Let me now determine at which thickness of a film with (001) faces the work function of YP (rock salt) equals 4.18 eV to within 0.02 eV. I calculate it with PBEsol, running GPAW. Runs are possible at 8.4, 11.2, 14 and 16.8 Å, and at no other settings.

To start, I take 11.2 Å and get 4.06 eV.

Too low, then. I do not yet know which way to move, so I try 8.4 Å, which gives 3.84 eV.

That moved away from the target. The next run is therefore at 14 Å, on the other side, and gives 4.13 eV.

That moved in the right direction, though not far enough. The next run is at 16.8 Å, further on, and gives 4.19 eV.

This is close enough to the target of 4.18 eV, and the search ends after four runs.